Task: set the number of layers so that the band gap of GeSe (Pnma) is 1.928 eV, within 0.010 eV. Method: PBE0@PBE. Program: GPAW. These calculations start from structures relaxed with another method, rev-vdW-DF2. Calculations can be done at 1, 2, 3 and 4 layers and at no other setting.

Start at 1 layer. The run gives 2.205 eV. The first run used a setting at one end of the range. Its value was too high. Only settings on one side remain. The next run uses 3 layers. It gives 2.024 eV. The last step went the right way, but not far enough. The next run is at 4 layers. It gives 1.930 eV. The target 1.928 eV is met within the tolerance. The search ends here.

Below is the full list of runs, in the order they were carried out.

```
layers  band gap (eV)
1               2.205
3               2.024
4               1.930
```